### Finding the pressure that gives Mg2ZnSnO4 (I4mm) a desired minimum direct gap

To find out which pressure gives Mg2ZnSnO4 (I4mm) a minimum direct gap of 2.35 eV, within 0.01 eV, we carry out a series of PBEsol calculations in VASP 6.6.1. Calculations are available only at the following settings: 0, 2, 4 and 6 GPa.

A first calculation at 0 GPa yields 2.26 eV. The opening run was placed at the edge of the range of settings. Its result fell short of the target, which leaves only the settings on one side to explore. Moving to 4 GPa gives 2.31 eV. A linear estimate from the last two points puts the target near 7.2 GPa, so we run at 6 GPa, the closest setting, and obtain 2.34 eV. This is close enough to 2.35 eV to end the search, which took three runs in total.